# How to set the pressure so that Al5AgS8 (F-43m) reaches a chosen mean nearest-neighbour distance

The question is at which pressure the mean nearest-neighbour distance of Al5AgS8 (F-43m) reaches 2.3387 Å, within 0.0040 Å. I answered it with PBE calculations in GPAW 26.7.0. The choice is limited to 0, 3, 6, 9 and 12 GPa, so any answer has to be one of those.

I started at 0 GPa, which gives 2.3622 Å.

At this point the result is too high. The physics helps here: pressure usually brings the atoms closer together. So 3 GPa is the sensible next step, and it returns 2.3395 Å.

That meets the target within the tolerance, and the search ends here.